The search concerns 9 crystals that contain molybdenum, and the goal is an effective hole mass of 0.68 mₑ, within 0.02 mₑ. With PBE+D3(BJ) in GPAW, the candidates are calculated one at a time. As a starting point, the minimum direct gap of each candidate is taken from earlier calculations and shown in the table.

| candidate | structure | minimum direct gap (eV) |
|---|---|---|
| W3MoTe4Se4 | Pmm2 | 0.9 |
| WMoS4 | Pm | 1.6 |
| WMoSe4 | Pmma | 1.1 |
| Mo3Te2S4 | Cm | 1.1 |
| Mo4SeS7 | Cm | 1.4 |
| W3MoTe4Se4 | Cm | 0.8 |
| WMoTe2S2 | P3m1 | 1.3 |
| Mo2TeSe3 | Pmn2_1 | 0.8 |
| WMo2S6 | P3m1 | 1.5 |

Among crystals that contain molybdenum, a larger minimum direct gap has mostly gone together with a smaller effective hole mass in earlier results, and the search makes use of this. The first candidate is W3MoTe4Se4 (Cm), whose effective hole mass comes out at 1.27 mₑ. The result lies above the target. The next candidate therefore has a larger minimum direct gap, namely WMoS4 at 1.6 eV, and gives 0.67 mₑ. Here the target of 0.68 mₑ is met, and the crystal in question has been found after two runs.